### Screening zirconium-doped crystals for a chosen change in volume per atom

Which of 12 zirconium-doped crystals has a change in volume per atom of 1.9 %, within 0.1 %? The change in volume per atom is calculated with PBE in Quantum ESPRESSO, one candidate at a time. The table lists the distance to the site's neighbours of each candidate from earlier calculations.

| candidate | crystal structure | defect | mean distance to neighbours (Å) |
|---|---|---|---|
| Ti | hcp | Zr-doped, cell of 36 atoms | 2.966 |
| Hf3NbN4 | Pm-3m | Zr-doped, cell of 32 atoms | 2.291 |
| ScPt3 | Cu3Au type | Zr-doped, cell of 32 atoms | 2.835 |
| LaYAl2O6 | R32 | Zr-doped, cell of 40 atoms | 2.196 |
| Ta3NbN4 | Pmm2 | Zr-doped, cell of 32 atoms | 2.287 |
| Al2O3 | R-3c | Zr-doped, cell of 40 atoms | 2.143 |
| TiSiO4 | Pnc2 | Zr-doped, cell of 24 atoms | 2.091 |
| NbN | NiAs type | Zr-doped, cell of 36 atoms | 2.259 |
| TaWSi4 | C2/m | Zr-doped, cell of 36 atoms | 2.721 |
| TiFeSb | half-Heusler | Zr-doped, cell of 24 atoms | 2.644 |
| Sr5Ca3 | I4/mmm | Zr-doped, cell of 32 atoms | 3.947 |
| ScF3 | ReO3 type | Zr-doped, cell of 32 atoms | 2.053 |

For zirconium-doped crystals, earlier results link a larger distance to the site's neighbours to lower values of change in volume per atom in most cases, which guides the choice of candidate. Calculated first, Zr-doped ScPt3 gives 0.3 %. The value is too low, so Zr-doped NbN is tried next for its smaller distance to the site's neighbours of 2.259 Å. It gives 0.6 %. Too low. Moving to a smaller distance to the site's neighbours, the next candidate is Zr-doped ScF3 (2.053 Å), which yields 1.9 %. This crystal is the one looked for, found after three runs.